**WO3 (ReO3 type): in-plane stress against biaxial strain in the (001) plane**

Which biaxial strain in the (001) plane gives WO3 (ReO3 type) an in-plane stress of -3.785 GPa, within 0.700 GPa? This is found by calculation, with PBEsol in VASP. Calculations are limited to -1, -0.5, +0.5 and +1 %.

The first run, at +0.5 %, gives 3.333 GPa. -0.5 % is tried next because the value so far is too high and more stretching needs more tensile stress. The result is -3.545 GPa. That meets the target of -3.785 GPa within the tolerance, so no further runs are needed.